Candidates are 11 crystals of four elements. Want Debye temperature at 451 K, within 10 K. SevenNet-0 in SevenNet, one at a time.

Below is the mean nearest-neighbour distance for every candidate, taken from earlier calculations.

\begin{tabular}{lrr}
\hline
candidate & structure & mean nearest-neighbour distance (Å) \\
\hline
Hf2SiGeO8 & I-4 & 1.80 \\
Ta2IrRuO8 & Cmmm & 2.01 \\
ScAlBi2O6 & R3 & 2.03 \\
LiHgPO4 & Pnma & 1.75 \\
GdY3Ti4O12 & Pm & 2.09 \\
Zn2Al3InO8 & Cm & 1.93 \\
AlGa2Ag3Se6 & C2 & 2.51 \\
NaBiTeSe & R3m & 3.07 \\
CoNiPt2Si4 & Pm & 2.34 \\
ZrHfAsC & P4/mmm & 2.54 \\
InNiCuPd & Pmmm & 2.66 \\
\hline
\end{tabular}

We pick using a trend seen before in crystals of four elements. Those with a larger mean nearest-neighbour distance mostly have a lower Debye temperature. The trend is not assumed beyond crystals of four elements. Began with CoNiPt2Si4, which gives 297 K. Too low a result points to a smaller mean nearest-neighbour distance, and Zn2Al3InO8, at 1.93 Å, is calculated next, yielding 535 K. Linear estimate: mean nearest-neighbour distance near 2.07 Å. Nearest remaining candidate is GdY3Ti4O12, at 2.09 Å. Got 468 K. Result: none. Wanted a crystal with a mean nearest-neighbour distance between 2.09 Å and 2.34 Å. This follows from the results so far and the rule that guided the search. No remaining candidate has a value there. GdY3Ti4O12 was nearest, at 468 K.